# CsLiAu2Cl6 (I-4m2): finding the pressure that gives a chosen volume per atom

At what pressure does the volume per atom of CsLiAu2Cl6 (I-4m2) reach 25.7 Å³, within 0.2 Å³? Calculations with SevenNet-0 in SevenNet answer this question. Calculations can be run only at the settings 0, 1.5, 3 and 4.5 GPa.

Starting at 0 GPa, we obtain 30.6 Å³.

The current value is too high. Since pressure lowers the volume per atom, the setting should move accordingly. The next run uses 1.5 GPa. Its value is 28.3 Å³.

A straight line through the last two runs reaches the target at about 3.2 GPa. The nearest available setting is 3 GPa, and it gives 26.8 Å³.

A linear estimate from the last two runs puts the target near 4.1 GPa. We run at 4.5 GPa, the closest available setting, and obtain 25.6 Å³.

This meets the target of 25.7 Å³ within the tolerance. The search stops after four runs.